Using VASP 6.6.1 with PBE+D4, we change the biaxial strain in the (0001) plane for GaInCu2O4 (P-3m1) until its density lies within 0.02 g/cm³ of 6.35 g/cm³. You can run the calculation at -2.4, -1.2, 0, +1.2 and +2.4 %, but at no other setting.

The run at 0 % comes first and returns 6.24 g/cm³.

So far the result is too low, and stretching a crystal usually lowers its density. The search therefore moves to -2.4 % and obtains 6.47 g/cm³.

A straight line through the last two results points to roughly -1.1 %. We take -1.2 %, the nearest setting available, and get 6.35 g/cm³.

That meets the target 6.35 g/cm³ within the tolerance. Search complete after three runs.